Finding the strain along [111] under uniaxial stress that gives InTe (rock salt) a chosen uniaxial stress

Our task is to find the strain along [111] under uniaxial stress that brings the uniaxial stress of InTe (rock salt) to −0.98 GPa, within 0.10 GPa. Each trial is a calculation with PBEsol, run in GPAW. Runs can only be made at -2.4, -1.2, +1.2 and +2.4 %.

A first calculation at −1.2 % gives −0.46 GPa.

Here the result is too high. Since more stretching needs more tensile stress, we can tell where to look rather than guess. The next run uses −2.4 %, and it yields −0.91 GPa.

That value is near enough to the target, so we stop after two runs.